Here we look for a crystal among 8 crystals of three elements with an effective hole mass of 0.291 mₑ, within 0.020 mₑ, calculating the effective hole mass with PBEsol in ABINIT 10.8.3 candidate by candidate.

From earlier calculations, the candidates have the following values of band gap.

| candidate | structure | band gap (eV) |
|---|---|---|
| Ga5As2P3 | R3m | 1.02 |
| Mg4Te3S | Pm-3m | 0.42 |
| Al5As2P3 | R3m | 1.23 |
| B3Sb2P | P3m1 | 0.40 |
| Mg3SbH3 | Pm-3m | 1.35 |
| InPS4 | I-4 | 2.24 |
| B4PN3 | P-43m | 1.54 |
| Hf3SnO8 | Immm | 2.67 |

The choice here is guided by earlier results for crystals of three elements, where a larger band gap has mostly come with a larger effective hole mass.

The first crystal calculated is B4PN3. Its effective hole mass is 0.416 mₑ. Too high. Moving to a smaller band gap, the next choice is Mg3SbH3 (1.35 eV), which yields 0.562 mₑ. The result for Mg3SbH3 moved away from the target, against the rule of thumb, so the band gap is not all that counts. The search goes on. To bring the value down, a crystal with a smaller band gap is needed. Ga5As2P3, with a band gap of 1.02 eV, gives 0.165 mₑ. The last two results, joined by a straight line, suggest a band gap of about 1.12 eV. Next is therefore Al5As2P3, at 1.23 eV, the nearest remaining candidate, giving 0.299 mₑ. That matches 0.291 mₑ within the tolerance, so this crystal is the one sought, found after four runs.